Question: which of 12 crystals that contain selenium has a band gap of 1.40 eV, within 0.08 eV? We calculate the band gap one candidate at a time, using RPBE+D3 in GPAW. Known values of mean atomic mass for the candidates:

```
candidate           mean atomic mass (u)
Ca2SeO (P4/mmm)                       44
GaSe (P6_3mc)                         74
Mg2SeS (P-4m2)                        40
GaSe (P6_3/mmc)                       74
ZnSe (zinc blende)                    72
GaSe (R3m)                            74
GaTlTeSe (R3m)                       120
ZnSe (wurtzite)                       72
Zn2SeS (P-4m2)                        60
LiBiSe3 (R-3c)                        91
In2SeS (P-3m1)                        85
SnSe2 (P6_3mc)                        92
```

The choice is guided by earlier results for crystals that contain selenium. They show that a higher mean atomic mass mostly comes with a smaller band gap.

1. The search begins with SnSe2, which gives 0.52 eV.
2. Too low. We move to a lower mean atomic mass and try ZnSe (zinc blende) (72 u). The result is 1.45 eV.

This crystal matches the target within the tolerance. The search is done.